Which of 11 crystals of space group I-4m2 has a maximum zone-centre phonon frequency without LO shift of 190.4 cm⁻¹, within 5.0 cm⁻¹? To answer this, the candidates are calculated one at a time with r2SCAN in GPAW. The candidates and their known values of mean atomic mass are shown below.

```
candidate   mean atomic mass (u)
Ga2InSb2As                    95
Hg3Se2S                      132
Cd2HgTe2Se                   127
Al2InSb3                      89
Hg3Te2Se                     156
ZnCd2SeS2                     72
MgScSe2I                      71
Cd2HgS3                       87
Ga2InSb3                     103
Zn2HgTe2Se                   111
Cd3Se2S                       88
```

Earlier work on crystals of space group I-4m2 gives a rule. A higher mean atomic mass mostly means a lower maximum zone-centre phonon frequency without LO shift. The search follows this rule.

The search begins with MgScSe2I, which gives 292.7 cm⁻¹. This is too high. So the next candidate should have a higher mean atomic mass. It is Zn2HgTe2Se, with a mean atomic mass of 111 u. It gives 188.1 cm⁻¹. This crystal fits. Two runs were made in all.